Finding, among sheets that contain molybdenum, a crystal that meets a required ionisation energy

Among 12 sheets that contain molybdenum, we look for one whose ionisation energy comes to 8.638 eV within 0.030 eV, calculating the ionisation energy with rev-vdW-DF2 in CP2K for one candidate after another. As a starting point, the following table lists the mean nearest-neighbour distance for each candidate, as known from earlier calculations.

| candidate | form | mean nearest-neighbour distance (Å) |
|---|---|---|
| MoTeSe | single layer | 2.614 |
| WMoSe3S | 2 layers | 2.479 |
| MoSe2 | single layer | 2.548 |
| MoTe2 | 2 layers | 2.754 |
| WMoTe3S | single layer | 2.593 |
| WMoTe2S2 | single layer | 2.517 |
| MoO3 | 2 layers | 1.777 |
| W2MoSe2S4 | single layer | 2.441 |
| WMoSe2S2 | single layer | 2.457 |
| WMoTe4 | 3 layers | 2.755 |
| MoS2 | 2 layers | 2.413 |
| WMoS4 | 2 layers | 2.410 |

Earlier results for sheets that contain molybdenum show that those with a larger mean nearest-neighbour distance mostly have a lower ionisation energy. This guides the choice among the candidates. For the first candidate, MoS2, the ionisation energy is found to be 5.481 eV. Being too low, this points towards a smaller mean nearest-neighbour distance. The candidate MoO3, with a mean nearest-neighbour distance of 1.777 Å, gives 8.636 eV. That agrees with 8.638 eV within the tolerance, so this crystal is the one we were looking for.